Search among crystals that contain indium for a crystal with a set estimated Vickers hardness

It is to be found which of 10 crystals that contain indium reaches an estimated Vickers hardness of 4.3 GPa to within 0.1 GPa. For this, PBEsol calculations in VASP 6.6.1 are run on one candidate at a time.

The bulk modulus of each candidate, as known from earlier calculations, is listed in the following table.

```
candidate	structure	bulk modulus (GPa)
In3As2P	Imm2	59.03
Ga4InP5	Cm	80.55
In4PN3	P-43m	109.56
Al3InSb4	R3m	50.72
Ga4InSbAs4	R3m	61.12
AlIn4As5	R3m	58.32
Ga2InAsP2	I-4m2	72.65
InBAs2	P-4m2	82.66
Al2InAs3	Imm2	66.58
In4Sb3As	P-43m	45.55
```

Earlier results for crystals that contain indium show that those with a higher bulk modulus mostly have a higher estimated Vickers hardness. This trend is used to guide the choice of candidates. A first calculation was made for Ga4InP5, giving 7.2 GPa. The last result lies above the target, which points to a crystal with a lower bulk modulus. In4Sb3As, at 45.55 GPa, produces 3.1 GPa. Drawing a straight line through the last two results gives a bulk modulus of about 55.79 GPa for the target. Among those left, AlIn4As5 (58.32 GPa) is nearest, and it yielded 4.2 GPa. This crystal is therefore taken to be the one sought, and the search is concluded after three runs.